Calculations with HSEsol in VASP 6.6.1 were made, one candidate at a time, to find which of 9 crystals that contain selenium had a band gap of 0.995 eV within 0.080 eV. These calculations used structures relaxed previously with PBEsol. The mean atomic mass of each candidate was already known and is listed below.

| candidate | structure | mean atomic mass (u) |
|---|---|---|
| MgSe | wurtzite | 52 |
| Pb3SeS2 | Immm | 127 |
| PdPt3Se4S4 | P-1 | 95 |
| MgZnSe2 | R-3m | 62 |
| Mg2Cd2SeS3 | Amm2 | 56 |
| HgSe | P6_3mc | 140 |
| KGaSe2 | I-42d | 67 |
| Mg3ZnCd2Se3S3 | P31m | 58 |
| OsSe2 | Pnnm | 116 |

Among crystals that contain selenium, earlier results had shown that the band gap was mostly smaller where the mean atomic mass was higher. The candidates were picked with this in mind.

The calculation for Mg2Cd2SeS3, taken first, gave 2.598 eV. Too high, so the search moved to a higher mean atomic mass, choosing PdPt3Se4S4 at 95 u. It gave 1.444 eV. By a straight line through the last two points, the target lay at a mean atomic mass of about 110 u. Among the remaining candidates OsSe2 was nearest (116 u) and gave 0.974 eV. That result was within the tolerance, and the search among the crystals ended with this one.